**Finding a target volume per atom among crystals that contain tin**

One candidate at a time, the volume per atom of 9 crystals that contain tin is calculated with PBE in the unnamed code until one comes to 24.7 Å³, within 1.0 Å³.

The following table gives the known mean atomic mass of every candidate.

```
candidate    structure  mean atomic mass (u)
SnH             P4/nmm                    60
Mg3Sn3N           P3m1                    63
SnO        zinc blende                    67
Ti3SnO8           Immm                    33
CsSn2           P6/mmm                   123
SnSe3           I4/mmm                    89
ZnSnO2          P4/mmm                    54
SnTe          P6_3/mmc                   123
CaSn2Se3        I4/mmm                    86
```

Trend from earlier results, limited to crystals that contain tin: higher mean atomic mass, mostly larger volume per atom. Candidates are picked accordingly. Starting with Ti3SnO8 gives a volume per atom of 11.1 Å³. Too low. The next choice is SnO, whose mean atomic mass is higher at 67 u. It yields 20.5 Å³. From the last two points, a linear estimate points to a mean atomic mass of roughly 82 u. CaSn2Se3, with 86 u, is the nearest candidate left. Its result is 27.6 Å³. The search stops here with no match. For the mean atomic mass, the results so far and the search rule give a range of 67 u to 86 u, which contains no untried candidate. In total, three runs were made, and the closest was CaSn2Se3 with 27.6 Å³.